Calculations with PBEsol in the unnamed plane-wave code are used to find a suitable strain along [001] under uniaxial stress for NaZn2Ge2 (I4/mmm). The target is a uniaxial stress of 1.79 GPa. The tolerance is 0.20 GPa. Only the settings -2, -1, +1 and +2 % are available for runs.

The search starts at +2 %. The result is 2.23 GPa. The value so far is too high. Since more stretching needs more tensile stress, the next setting is taken from the side this points to. That setting is +1 %. It gives 1.19 GPa. No available setting meets the tolerance. The neighbouring settings +1 % and +2 % give results on either side of 1.79 GPa. Of the two, +2 % comes closest, with 2.23 GPa. Linear interpolation places the target near +1.6 %.